### W3Mo5N8 (P3m1): adjusting strain along [0001] under uniaxial stress to reach a set density

The question was at which strain along [0001] under uniaxial stress the density of W3Mo5N8 (P3m1) reaches 11.86 g/cm³, within 0.01 g/cm³. We answered it with PBEsol calculations in Quantum ESPRESSO. The possible settings were 0, +0.8, +1.6 and +2.4 %, and runs were restricted to these.

We started at +1.6 %, which gave 11.91 g/cm³. Because stretching a crystal usually lowers its density and the last result was too high, the next setting followed directly: +2.4 %. Its run gave 11.86 g/cm³. That result met the target of 11.86 g/cm³, and no further runs were made.